The aim here is to find the pressure at which the volume per atom of BaZrAl2O6 (R32) reaches 10.942 Å³, within 0.040 Å³. Calculations with PBE in GPAW provide the answer. Because runs can only be performed at 0, 4, 8 and 12 GPa, the question comes down to choosing among these settings.

A first calculation at 0 GPa yields 11.216 Å³. It is known that pressure lowers the volume per atom. Since the value found so far is too high, the search shifts accordingly to 8 GPa, where the result is 10.709 Å³. A straight line through the last two runs reaches the target at about 4.3 GPa. The nearest available setting is 4 GPa, which gives 10.945 Å³. With 10.945 Å³ at 4 GPa, the target is met, and the search ends after three runs.